**Search over share of O replaced by S for a chosen Debye temperature of CdO (rock salt)**

The question is which share of O replaced by S brings the Debye temperature of CdO (rock salt) to 285.2 K, within 2.0 K. Each run uses MACE-MPA-0 in MACE. Runs can be made at 0, 25, 50, 75 and 100 % and at no other settings.

Run one: 100 %, with 279.3 K.

The first run sat at the edge of the settings and fell short. Only one side is left to try. 75 % comes next and yields 284.0 K. That meets the target of 285.2 K within tolerance. The search stops here, after two runs.